For AlGa4As4P (Imm2), the share of Ga replaced by In is sought at which the band gap equals 1.337 eV within 0.050 eV. All runs use r2SCANh in VASP. Relaxed structures served as input, obtained beforehand with r2SCAN. Calculations are available only at the following settings: 0, 25, 50, 75 and 100 %.

At 0 %, the starting point, the result is 1.962 eV. Too high a value at the very first setting, which lies at one end of the range, leaves settings on one side only. Of these, 25 % is tried next and gives 1.517 eV. Moving further in the same direction, to 50 %, gives 1.351 eV. That result meets the target of 1.337 eV within the tolerance, so no further runs are needed.

In the table that follows, each run is given in the order it was carried out.

<table>
<tr><th>share replaced (%)</th><th>band gap (eV)</th></tr>
<tr><td>0</td><td>1.962</td></tr>
<tr><td>25</td><td>1.517</td></tr>
<tr><td>50</td><td>1.351</td></tr>
</table>